The search covers 16 crystals of space group I4/m, with the aim of finding a density of 6.9 g/cm³ (tolerance 0.2 g/cm³). Candidates were calculated one after another with r2SCAN in VASP.

The candidates and their known values of mean atomic mass are given in the table below.

| candidate | mean atomic mass (u) |
|---|---|
| Sr2CaRuO6 | 41 |
| Sr2CuWO6 | 52 |
| AlPt4 | 161 |
| Sr2CuSeO6 | 41 |
| La2ScRuO6 | 52 |
| AlPd4 | 91 |
| Sr2NbSnO6 | 48 |
| Sr2ZrRuO6 | 46 |
| Nb5Se4 | 87 |
| Zr4HfN5 | 61 |
| Sr2NiSeO6 | 41 |
| V4CrN5 | 33 |
| AlNi4 | 52 |
| Au4TeSe5 | 131 |
| Ca2ZrSnO6 | 39 |
| Sr2NbRuO6 | 47 |

Within crystals of space group I4/m, earlier results link a higher mean atomic mass to a higher density in most cases. The candidates were chosen on this basis.

1. Starting with Sr2CaRuO6, the density comes out as 5.0 g/cm³.
2. The value lies below the target. Sr2CuWO6, whose mean atomic mass is higher at 52 u, was calculated next and gives 6.9 g/cm³.

This crystal meets the criterion, and the search stops here.